# Finding the pressure at which Pb5Te4S (I4/mmm) reaches a target minimum direct gap

Sought: the pressure that brings the minimum direct gap of Pb5Te4S (I4/mmm) to 0.256 eV, within 0.005 eV. Each run uses PBE in CP2K. The choice is limited to 0, 0.5, 1, 1.5 and 2 GPa, since calculations are possible at these settings and at no others.

The first run, at 2 GPa, gives 0.233 eV. The search began at the limit of the available settings, and the result there was too low. With only one direction left open, the next run took 1.5 GPa and returned 0.259 eV. Since the result is within the tolerance, the search ends. An exact 0.256 eV would lie at roughly 1.558 GPa, interpolating between the runs.